Adjustment of share of Sb replaced by As to meet an estimated Vickers hardness specification for Al3GaSb4 (P-43m)

Question: at which share of Sb replaced by As does the estimated Vickers hardness of Al3GaSb4 (P-43m) reach 6.1 GPa, within 0.1 GPa? Calculations with PBEsol in VASP are used to answer it. Only the following settings can be checked: 0, 25, 50, 75 and 100 %.

First, at 75 %: 5.6 GPa. Since the value is too low and the direction is not yet known, a second run was made at 100 %. It gives 6.1 GPa. The result meets the target (6.1 GPa) within tolerance. Search complete.